**Matching a given ionisation energy among films that contain aluminium**

Which of 10 films that contain aluminium has an ionisation energy of 5.35 eV, within 0.08 eV? To answer this, the ionisation energy is computed for each candidate in turn, with PBEsol in Quantum ESPRESSO. Structural relaxation preceded these calculations and was performed with PBE. The candidates and their band gaps, taken from earlier calculations, are as follows.

```
candidate	crystal structure	film	band gap (eV)
AlBAs2(11-20)	–	9 Å, As at the surface	0.4
Al5AsP3N(100)	–	8 Å, N at the surface	1.2
Al2Ga2InAs5(11-20)	R3m	8.2 Å	1.1
Al2O3(100)	–	12 Å, Al at the surface	4.2
GaAlN2(11-20)	P3m1	9.5 Å	2.2
Al5As2P3(100)	–	8 Å, As at the surface	1.3
AlBN2(11-20)	R3m	8.6 Å	2.4
KAlMo2O8(10-10)	P-3m1	4.9 Å	0.5
AlGaAsN(11-20)	R3m	7.1 Å	0.7
Al3GaO6(100)	–	12 Å, Ga at the surface	3.5
```

Earlier results for films that contain aluminium show that a larger band gap mostly goes with a higher ionisation energy. This tendency guided the choice of candidates.

For the first candidate, Al3GaO6(100), the ionisation energy comes out as 7.18 eV.

This result is too high, so a crystal with a smaller band gap is taken next: AlGaAsN(11-20), with 0.7 eV. It gives 4.89 eV.

A linear estimate based on the two most recent results suggests a band gap near 1.3 eV. Calculated next is Al5As2P3(100), the nearest remaining at 1.3 eV, giving 5.61 eV.

By a straight line through the last two points, the target corresponds to a band gap of about 1.1 eV. Al2Ga2InAs5(11-20), with 1.1 eV, is the closest of the remaining crystals and gives 5.13 eV.

To raise the result, a candidate with a larger band gap is selected: Al5AsP3N(100) (1.2 eV), giving 5.20 eV.

Within the set of candidates, the search produced no match. According to the results and the rule governing the search, a band gap between 1.2 eV and 1.3 eV would be required. No untried candidate has a value in this interval. The result closest to it was 5.20 eV, for Al5AsP3N(100).